# Selection from crystals that contain tin by estimated Vickers hardness

The aim is to find, among 12 crystals that contain tin, one with an estimated Vickers hardness of 3.9 GPa, within 0.7 GPa. Candidates are calculated one by one with PBEsol in VASP. Previously calculated bulk modulus for each candidate:

| candidate | structure | bulk modulus (GPa) |
|---|---|---|
| Si11Sn | P3m1 | 86.5 |
| Si3Sn | R-3m | 75.1 |
| GeSn5C6 | P31m | 142.3 |
| Si7Sn | P-43m | 83.8 |
| GeSn | Pmma | 51.3 |
| Si4SnC5 | I-4m2 | 201.3 |
| Si4GeSn | I-4m2 | 77.5 |
| SiSn2N4 | spinel | 217.5 |
| Ge2SnN4 | R3m | 205.4 |
| Si4SnC5 | Imm2 | 200.7 |
| Si3Sn | Fmm2 | 69.3 |
| Ge3Sn | P-4m2 | 58.8 |

In earlier results for crystals that contain tin, the estimated Vickers hardness is mostly higher when the bulk modulus is higher. This is used to choose the next candidate.

First calculated: Si3Sn (Fmm2), at 5.4 GPa. This is too high, so the next candidate has a lower bulk modulus: Ge3Sn, with 58.8 GPa. It gives 5.6 GPa. The result for Ge3Sn moved away from the target, against the rule of thumb. Bulk modulus alone does not decide the outcome. The search continues. Since the value is above the target, a candidate with a lower bulk modulus follows: GeSn, at 51.3 GPa. Result: 4.0 GPa. This crystal meets the criterion, so no further candidates are checked.